Among 12 crystals that contain gallium, which has a mean nearest-neighbour distance of 2.4936 Å, within 0.0030 Å? To find out, we calculated the mean nearest-neighbour distance of one candidate at a time with GFN1-xTB in tblite 0.8.0. The table below lists the mean atomic mass of each candidate, which is already known.

| candidate | structure | mean atomic mass (u) |
|---|---|---|
| Al3Ga3As5P | P3m1 | 58 |
| Al2Ga3InAs4P2 | Pm | 62 |
| Al5GaAs6 | P3m1 | 55 |
| Ga5InSbN5 | P3m1 | 55 |
| Al4Ga3As3P4 | R3m | 48 |
| AlGa2As2P | Cm | 58 |
| Al2Ga2SbAs3 | C2 | 67 |
| Al3Ga3As2P4 | Cm | 47 |
| Al2Ga4SbP5 | Cm | 51 |
| Al2Ga2SbAsP2 | P-4 | 57 |
| Ga2InAs3 | C222_1 | 80 |
| GaInAs2 | Cm | 84 |

The choice is guided by earlier results for crystals that contain gallium: those with a higher mean atomic mass mostly also have a larger mean nearest-neighbour distance. The first candidate is Al4Ga3As3P4, whose mean nearest-neighbour distance comes out as 2.4073 Å. This is below the target, so we turned to Al3Ga3As5P, whose mean atomic mass of 58 u is higher. Its result is 2.4263 Å. Since the result is too low, we moved to a higher mean atomic mass and calculated Al2Ga2SbAs3 (67 u), obtaining 2.4523 Å. Fitting a straight line to the last two results gives a mean atomic mass of about 81 u for the target. The next candidate is Ga2InAs3 (80 u), the nearest one remaining, which gives 2.4753 Å. This is too low, so the next candidate should have a higher mean atomic mass. We chose GaInAs2, with a mean atomic mass of 84 u, which gives 2.4918 Å. This crystal therefore meets the requirement, and no further candidates need to be calculated.